Among 10 crystals of space group I4mm, we seek one whose elastic constant C13 is 67.66 GPa, to within 4.00 GPa. Runs in the unnamed code with PBE give the elastic constant C13 candidate by candidate.

The volume per atom of each candidate is known from earlier calculations and appears below.

\begin{tabular}{lr}
\hline
candidate & volume per atom (Å³) \\
\hline
ZrTiPb2O6 & 14.57 \\
Ca4BiSbO & 26.54 \\
LaAl3Pd & 20.65 \\
Ca4BiAsO & 25.29 \\
LaAl3Pt & 20.62 \\
CuAg2Mo2 & 15.59 \\
Ca4BiPO & 24.77 \\
HfPdBi & 22.29 \\
ZrHfCrN3 & 11.24 \\
AlCuAg & 14.79 \\
\hline
\end{tabular}

In crystals of space group I4mm, a larger volume per atom usually comes with a lower elastic constant C13, according to earlier results. The search relies on this.

The candidate Ca4BiSbO goes first and gives 23.57 GPa. The result falls short of the target. We move to a smaller volume per atom and pick LaAl3Pt (20.62 Å³), which gives 72.69 GPa. A linear estimate points to a volume per atom of roughly 21.23 Å³. The closest remaining candidate is LaAl3Pd, with 20.65 Å³. It yields 67.59 GPa. That is within the tolerance, so this crystal is the one sought. The search stops here.